We want to find the biaxial strain in the (110) plane at which AgGaS2 (I-42d) has a minimum direct gap of 1.39 eV, give or take 0.01 eV. To do so, we run calculations with SCAN+rVV10 in VASP. The crystal structures used here had been relaxed beforehand with a different method, HSE06. It helps to keep in mind that the calculations cover just -1.6, -0.8, 0, +0.8 and +1.6 %, and nothing beyond these settings.

We begin at 0 %, which gives 1.43 eV. Since the result lies above the target and one run says nothing about the trend, a second run follows at +0.8 %. The result is 1.39 eV. That result lies within the tolerance, and the search ends here, after two runs.